**Finding the strain along [001] under uniaxial stress that gives Co3S4 (Fd-3m) a chosen transverse strain**

The aim here is a transverse strain of 0.28 % for Co3S4 (Fd-3m), to within 0.05 %, by adjusting the strain along [001] under uniaxial stress. Each trial is a calculation with PBEsol in VASP. The calculations can only be carried out at a fixed set of settings, namely -1.5, -0.75, +0.75 and +1.5 %.

The search opens at +0.75 %, with a result of -0.26 %. The value so far is too low. Since a crystal that is stretched in one direction usually shrinks across it, the next setting to try is -1.5 %, on the side this points to. It gives 0.52 %. Following a straight line through the latest two runs leads to roughly -0.81 %. At -0.75 %, the closest setting, the value is 0.25 %. This result is within the tolerance, which brings the search to an end.

A summary of all these runs, in the order in which they were made, is given in the table.

| strain (%) | transverse strain (%) |
|---|---|
| 0.75 | -0.26 |
| -1.5 | 0.52 |
| -0.75 | 0.25 |